**Mean nearest-neighbour distance of TiWO4 (Cmmm) as a function of biaxial strain in the (010) plane**

At which biaxial strain in the (010) plane does the mean nearest-neighbour distance of TiWO4 (Cmmm) come to 2.0027 Å, within 0.0020 Å? Calculations with PBE, performed in SIESTA, are used to answer this. Only the following settings can be evaluated: -2, -1, 0, +1 and +2 %.

An initial run is made at 0 % and gives 1.9907 Å. At this stage the result is too low. It is known that stretching a crystal usually moves its atoms apart. The search therefore moves to +2 %, where the value is 2.0118 Å. Using a linear estimate from the last two runs, the target lies at about +1.1 %. The nearest available setting, +1 %, gives 2.0022 Å. This meets the tolerance, and the search is complete after three runs.